# A screen of crystals of space group Amm2 for a chosen effective hole mass

The goal is an effective hole mass of 0.924 mₑ, within 0.090 mₑ, among 11 crystals of space group Amm2. Each candidate is calculated in turn, using PBE+D3(BJ) in VASP 6.6.1.

From earlier calculations, the band gap of every candidate is already known:

| candidate | band gap (eV) |
|---|---|
| Al2GaBN4 | 1.8 |
| MgGeO2 | 1.0 |
| ZnSn3O4 | 0.7 |
| Al2B4AsN5 | 0.8 |
| Ir2Br5Cl | 1.2 |
| GePN3 | 0.8 |
| Al2B4P3N3 | 0.4 |
| SnPN3 | 1.4 |
| MgCd3Se2S2 | 1.2 |
| Ga2B4P3N3 | 0.7 |
| NaGa2AgBr8 | 2.7 |

For crystals of space group Amm2, earlier results mostly pair a larger band gap with a larger effective hole mass. Candidates are picked with this in mind.

For NaGa2AgBr8, the first candidate, the result is 3.123 mₑ.

With the result too high, we turn to Ir2Br5Cl, which has a smaller band gap (1.2 eV). Result: 2.836 mₑ.

Above target, so we choose a smaller band gap. Al2B4P3N3 (0.4 eV) gives 0.552 mₑ.

Below target, so we choose a larger band gap. ZnSn3O4 (0.7 eV) gives 0.782 mₑ.

Since the result falls short, the next pick has a larger band gap: GePN3 at 0.8 eV, yielding 0.851 mₑ.

The search is therefore over: this crystal meets 0.924 mₑ.